This section identifies which of 13 crystals of two elements has a formation energy of −2.9659 eV/atom, within 0.1000 eV/atom. The formation energy is calculated for one candidate at a time with MACE-MPA-0+D3(BJ) in MACE.

Each candidate's mean nearest-neighbour distance has been determined in earlier calculations. The values are as follows.

```
candidate	structure	mean nearest-neighbour distance (Å)
BaH2	rutile	2.60
ZnS	P3m1	2.33
CdCl2	R-3m	2.66
TaAs	I4_1md	2.59
SiO2	Ima2	1.62
MoSe2	P6_3/mmc	2.53
SnO2	Pbcn	2.05
ThS3	P2_1/m	2.47
SnS2	CdI2 type	2.57
TiO2	P4_2/nmc	1.88
InSe	C2/m	2.68
Al2Ru	I4/mmm	2.57
Ta2O5	C2/c	1.91
```

For crystals of two elements, previous results show a higher formation energy in most cases where the mean nearest-neighbour distance is larger. This relation directs the search.

Calculated first, CdCl2 has a formation energy of −1.2917 eV/atom. This is too high, so a crystal with a smaller mean nearest-neighbour distance is taken next: SnO2, whose mean nearest-neighbour distance is 2.05 Å. It gives −1.9259 eV/atom. The value lies above the target. The search therefore moves to SiO2, with a smaller mean nearest-neighbour distance of 1.62 Å, and obtains −2.9671 eV/atom. The result matches the target of −2.9659 eV/atom within the tolerance, so this is the crystal that was looked for.